Here's the question: at which pressure does the volume per atom of SiS2 (P2_1/c) reach 18.60 Å³, to within 0.20 Å³? We answer it with rVV10 calculations in VASP 6.6.1. Here the choice is fixed in advance: a run is possible at 0, 2, 4 and 8 GPa and at no other setting.

Starting with 0 GPa, the result is 23.00 Å³. Here is the reasoning. The value is too high, and pressure lowers the volume per atom. Following that, we pick 2 GPa and get 21.28 Å³.

Drawing a straight line through these two points, the target falls at roughly 5.1 GPa. We go to 4 GPa, the closest setting we can use, and get 20.18 Å³. A linear estimate from the last two runs points to about 6.9 GPa. Taking the nearest available setting, 8 GPa, we get 18.73 Å³. Close enough to 18.60 Å³, and the search ends after four runs.